For CdHgTeS (P3m1), the strain along [0001] under uniaxial stress required for a volume per atom of 28.88 Å³ within 0.02 Å³ is located by successive Stillinger-Weber runs in LAMMPS 22 Jul 2025. Calculations are available only at the following settings: -1.2, 0, +1.2 and +2.4 %.

The search starts at +1.2 %, giving 29.10 Å³. The result so far is too high. Given that stretching a crystal usually gives it more volume, 0 % is chosen next and yields 28.99 Å³. The linear estimate is -1.2 %. The nearest setting, -1.2 %, is calculated next and gives 28.88 Å³. The target is met at -1.2 % with 28.88 Å³, after three runs in total.